Pressure needed for the target lattice parameter a of VFeC (P3m1)

At which pressure does the lattice parameter a of VFeC (P3m1) come to 2.9106 Å, within 0.0020 Å? We answer this with SevenNet-0 calculations in SevenNet. Only the settings 0, 2, 4 and 8 GPa are available for runs.

At 2 GPa, the first run gives 2.9183 Å.

So far the result is too high, and pressure usually shortens the lattice parameters. The search therefore moves to 8 GPa, giving 2.8960 Å.

A linear estimate from the last two runs puts the target near 4.1 GPa. We run at 4 GPa, the closest available setting, and get 2.9104 Å.

This is within tolerance of the target, so the search ends.